### Adjusting strain along [010] under uniaxial stress to reach a chosen density in IrWO4 (Cmmm)

Goal: a density of 10.90 g/cm³ (within 0.01 g/cm³) for IrWO4 (Cmmm), to be reached by adjusting the strain along [010] under uniaxial stress. All runs used optB88-vdW in VASP 6.6.1. Settings available for the runs: -2.4, -1.6, -0.8 and 0 %. Nothing in between could be run.

A first calculation at 0 % gave 10.77 g/cm³. So far the result was too low. It is known that stretching a crystal usually lowers its density. On that basis -1.6 % was chosen next. It gave 10.87 g/cm³.

Fitting a straight line to the last two runs gave about -2.08 %. The closest setting on hand, -2.4 %, was run next and gave 10.92 g/cm³. Between the neighbouring settings -2.4 % and -1.6 % the result crossed the target, 10.90 g/cm³, but neither run landed within the tolerance. Best result: -2.4 %, giving 10.92 g/cm³. A straight-line estimate placed the target near -2.08 %.